**Searching crystals of space group P3m1 for a given maximum zone-centre phonon frequency without LO shift**

Here we have 13 crystals of space group P3m1, and we want the one whose maximum zone-centre phonon frequency without LO shift is 769 cm⁻¹, within 20 cm⁻¹. We'll compute maximum zone-centre phonon frequency without LO shift candidate by candidate with PBE in CP2K 2026.2. Here is the bulk modulus of each candidate, from earlier calculations:

| candidate | bulk modulus (GPa) |
|---|---|
| RuWC2 | 247.00 |
| GaIn2Sb2N | 47.76 |
| Al3SbAs2 | 59.13 |
| AlGaPN | 108.73 |
| In2AsP | 53.19 |
| HfSiC2 | 163.04 |
| Al3CuPt | 123.63 |
| Al2GaSbP2 | 63.62 |
| Ge2PbC3 | 126.42 |
| Cd3TeSeS | 43.38 |
| Ge7Pb | 51.12 |
| ScGaAsN | 87.03 |
| GaIn2As3 | 51.02 |

Here's a helpful pattern: among crystals of space group P3m1, the bulk modulus and the maximum zone-centre phonon frequency without LO shift tend to rise together. A higher bulk modulus mostly means a higher maximum zone-centre phonon frequency without LO shift.

Starting with GaIn2Sb2N, the result is 473 cm⁻¹. Too low. Next is Ge2PbC3, whose bulk modulus is higher at 126.42 GPa, and it gives 714 cm⁻¹. A straight line through the last two results puts the target at a bulk modulus of about 144.37 GPa. The closest remaining candidate is HfSiC2, at 163.04 GPa, and it gives 768 cm⁻¹. So this is the crystal we were looking for.